This section describes a search among 14 films that contain oxygen for one whose electron affinity equals 4.25 eV, within 0.20 eV. Each candidate is calculated individually with PBE+D3(BJ) in Quantum ESPRESSO. The geometries were taken from an earlier relaxation carried out with PBEsol. Earlier calculations provide the band gap for every candidate, as summarised in the following table.

\begin{tabular}{lrrr}
\hline
candidate & crystal structure & film & band gap (eV) \\
\hline
GeO2(0001) & P3\_221 & 9.5 Å & 3.369 \\
ZnO(10-10) & wurtzite & 11.2 Å & 0.946 \\
MgSiO3(100) & C2/m & 18.5 Å & 4.582 \\
Li2Ga2S3O(11-20) & – & 8 Å, O at the surface & 2.288 \\
Ba2CaB2O6(100) & C2/m & 12.6 Å & 2.956 \\
BaSrO4(100) & Pmn2\_1 & 10.1 Å & 2.388 \\
MgZnO2(010) & Pmmn & 8.5 Å & 2.311 \\
Al2O3(0001) & R-3c & 13.0 Å & 4.877 \\
RbSO2F(001) & P2\_1/m & 20.4 Å & 4.067 \\
SiGeO4(001) & P-42\_1m & 16.7 Å & 1.099 \\
LaAlO3(11-20) & R-3c & 10.7 Å & 3.823 \\
In2O3(0001) & R-3c & 4.8 Å & 1.305 \\
SiO2(0001) & P3\_121 & 9.1 Å & 3.681 \\
CaLi2GeO4(100) & I-42m & 12.8 Å & 3.613 \\
\hline
\end{tabular}

Earlier results for films that contain oxygen show that those with a larger band gap mostly have a smaller electron affinity. This relation is used to guide the choice of candidates.

Starting with Al2O3(0001), the result obtained is 1.66 eV. Since the result falls short of the target, the next candidate should have a smaller band gap. BaSrO4(100), at 2.388 eV, is selected and yields 1.00 eV. Against the expected trend, BaSrO4(100) lies further from the target than before. The band gap evidently does not determine the result alone, and the search proceeds. As the result is too low, a candidate with a smaller band gap is taken next. For ZnO(10-10) (0.946 eV), the calculation gives 4.83 eV. A linear estimate from the two most recent results puts the target near a band gap of 1.164 eV. The nearest remaining candidate is SiGeO4(001) (1.099 eV), which yields 5.21 eV. The outcome for SiGeO4(001) runs against the rule of thumb, as it moves away from the target. The band gap is therefore not a complete guide, and further candidates are considered. Since the result exceeds the target, the next candidate should have a larger band gap. MgZnO2(010), at 2.311 eV, is selected and yields 2.85 eV. From the last two results, a linear estimate indicates a band gap of approximately 1.592 eV. The next candidate is therefore In2O3(0001) (1.305 eV), with the result 4.29 eV. This crystal is therefore the one sought, and the search ends after six runs.